For Zr2SiGeO8 (I-4), the biaxial strain in the (110) plane giving a density of 5.70 g/cm³, within 0.01 g/cm³, was sought. The runs used PBEsol in SIESTA. Runs were available for -1.5, 0, +1.5 and +3 %, and only for these.

A first run was made at 0 %. It gave 5.61 g/cm³. The result up to this point was too low, and stretching a crystal usually lowers its density. The search accordingly moved to -1.5 %, where the value was 5.70 g/cm³. This was within the tolerance, and the search ended after two runs.